**Which pressure gives SrCeCuO4 (I4mm) the wanted volume per atom**

Using VASP 6.6.1 with PBE, we vary the pressure for SrCeCuO4 (I4mm) until its volume per atom comes to 12.607 Å³, within 0.080 Å³. The setting can take the values 0, 5, 10 and 15 GPa, and runs at intermediate settings are not possible.

At 0 GPa, the first result is 13.334 Å³.
So far the result is too high. It is known that pressure lowers the volume per atom. This points to 10 GPa as the next setting, which yields 12.392 Å³.
The results at 0 GPa and 10 GPa bracket the target. A run at 5 GPa, between the two, yields 12.811 Å³.
Neither 5 GPa nor 10 GPa meets the tolerance, although the target of 12.607 Å³ lies between their results and the two settings are neighbours. The closest result is 12.811 Å³, from 5 GPa. Drawing a straight line between both results gives about 7.4 GPa for the target.